Which of 11 crystals of space group R3 has an elastic constant C11 of 202.42 GPa, within 5.00 GPa? We answer this one candidate at a time. Each calculation uses MACE-MPA-0 in MACE. The volumes per atom below are taken from earlier calculations, one per candidate.

```
candidate    volume per atom (Å³)
BaCdSn2O6                    15.0
Sc2Al5InO12                   9.9
ZrAg2WS6                     20.7
TiCd2GeO6                    12.1
Li2BiAsO6                    11.4
NaLiGeTeO6                   12.5
ScRu2BiO6                    12.3
SrAl2SnO6                    11.1
ScGa5N6                      12.0
LaAl2GaO6                    10.7
Ni8Si7Ge                     11.4
```

For crystals of space group R3, volumes per atom and elastic constants C11 mostly move in opposite directions in earlier results. So a larger volume per atom points to a lower elastic constant C11. The choice follows this rule. First candidate: LaAl2GaO6, with an elastic constant C11 of 326.06 GPa. The value is too high. We choose BaCdSn2O6, whose volume per atom is larger, at 15.0 Å³. It returns 196.53 GPa. Too low. The next candidate needs a smaller volume per atom. We take NaLiGeTeO6, at 12.5 Å³. The result is 204.25 GPa. This crystal meets the target of 202.42 GPa. The search stops here.